A search among crystals of space group P3m1 for a given maximum zone-centre phonon frequency without LO shift

The question is which of 9 crystals of space group P3m1 has a maximum zone-centre phonon frequency without LO shift of 396.24 cm⁻¹, within 40.00 cm⁻¹. The maximum zone-centre phonon frequency without LO shift is calculated with PET-MAD-S 1.6 in UPET, one candidate at a time.

The table below lists the volume per atom of every candidate, taken from earlier calculations.

| candidate | volume per atom (Å³) |
|---|---|
| AlWC2 | 12.54 |
| In3SbAs2 | 30.50 |
| Cd3Hg5S8 | 25.86 |
| MgZnPbS3 | 19.94 |
| LiInTe2 | 32.84 |
| Li2ICl | 26.19 |
| GaInTeSe | 31.75 |
| AlBSbN | 14.98 |
| Al3GaB2N6 | 9.12 |

The choice is guided by earlier results for crystals of space group P3m1, in which the maximum zone-centre phonon frequency without LO shift is mostly lower where the volume per atom is larger.

The first candidate is Al3GaB2N6, with a maximum zone-centre phonon frequency without LO shift of 1190.05 cm⁻¹.

Since the result is too high, Li2ICl is taken next, with its larger volume per atom of 26.19 Å³. It gives 389.61 cm⁻¹.

This is the crystal in question, and no further candidates need be examined.